**Search for a wanted shear modulus among crystals of space group R-3c**

Out of 12 crystals of space group R-3c, one with a shear modulus of 51.83 GPa is wanted, within 3.00 GPa. The shear modulus of each candidate is calculated separately, with MACE-MPA-0 in MACE.

Earlier calculations give the formation energy of each candidate, as listed below.

| candidate | formation energy (eV/atom) |
|---|---|
| AlInSe3 | -0.528 |
| Rh2O3 | -0.810 |
| Cu5W | 0.319 |
| Sc2O3 | -3.668 |
| NbAl5 | -0.273 |
| ScBS3 | -1.070 |
| In2S3 | -0.524 |
| HgGeO3 | -1.071 |
| Ga2O3 | -1.989 |
| MgCO3 | -2.219 |
| AlGaS3 | -0.694 |
| AlGaSe3 | -0.536 |

The selection is guided by a trend seen in earlier results for crystals of space group R-3c: a higher formation energy mostly comes with a lower shear modulus.

The first candidate is HgGeO3, and its shear modulus comes out at 77.16 GPa.

This is too high, so the next candidate has a higher formation energy: NbAl5, whose formation energy is -0.273 eV/atom. It gives 74.76 GPa.

The result is above the target. We therefore move to a crystal with a higher formation energy, namely Cu5W (0.319 eV/atom), which gives 52.41 GPa.

The result lies within the tolerance, which makes this the crystal the search set out to find.